### Search of films that contain phosphorus for a given minimum direct gap

Which of 13 films that contain phosphorus has a minimum direct gap of 0.594 eV, within 0.040 eV? The minimum direct gap is calculated with PBEsol in GPAW, one candidate at a time.

Values of mean nearest-neighbour distance for the candidates, taken from earlier calculations:

```json
[
  {"candidate": "Al2InP3(100)", "crystal structure": "I-4m2", "film": "7.9 Å", "mean nearest-neighbour distance (Å)": 2.38},
  {"candidate": "In2SbP(11-20)", "crystal structure": "R3m", "film": "8.8 Å", "mean nearest-neighbour distance (Å)": 2.60},
  {"candidate": "Al2In3As2P3(010)", "crystal structure": "Cm", "film": "6.1 Å", "mean nearest-neighbour distance (Å)": 2.43},
  {"candidate": "AlInSbP(11-20)", "crystal structure": "P3m1", "film": "6.4 Å", "mean nearest-neighbour distance (Å)": 2.46},
  {"candidate": "AlP(110)", "crystal structure": "–", "film": "10 Å, P at the surface", "mean nearest-neighbour distance (Å)": 2.34},
  {"candidate": "Al7As5P2(110)", "crystal structure": "–", "film": "14 Å, P at the surface", "mean nearest-neighbour distance (Å)": 2.41},
  {"candidate": "AlInP2(010)", "crystal structure": "Cm", "film": "4.0 Å", "mean nearest-neighbour distance (Å)": 2.35},
  {"candidate": "AlIn3As2P2(010)", "crystal structure": "Cm", "film": "6.2 Å", "mean nearest-neighbour distance (Å)": 2.48},
  {"candidate": "ZnPbPF(100)", "crystal structure": "P4/nmm", "film": "4.0 Å", "mean nearest-neighbour distance (Å)": 2.30},
  {"candidate": "Si2P2S(010)", "crystal structure": "Cmc2_1", "film": "12.5 Å", "mean nearest-neighbour distance (Å)": 2.18},
  {"candidate": "Al2BP3(100)", "crystal structure": "I-4m2", "film": "3.6 Å", "mean nearest-neighbour distance (Å)": 2.11},
  {"candidate": "Al2AsP(11-20)", "crystal structure": "R3m", "film": "11.8 Å", "mean nearest-neighbour distance (Å)": 2.37},
  {"candidate": "GaP(110)", "crystal structure": "zinc blende", "film": "9.7 Å", "mean nearest-neighbour distance (Å)": 2.36}
]
```

For films that contain phosphorus, earlier results link a larger mean nearest-neighbour distance mostly to a smaller minimum direct gap. The search uses this to choose candidates.

AlInP2(010) comes first and gives 2.126 eV. Too high, hence a larger mean nearest-neighbour distance. AlIn3As2P2(010), at 2.48 Å, gives 0.608 eV. The result is within the tolerance, and this crystal is the one sought.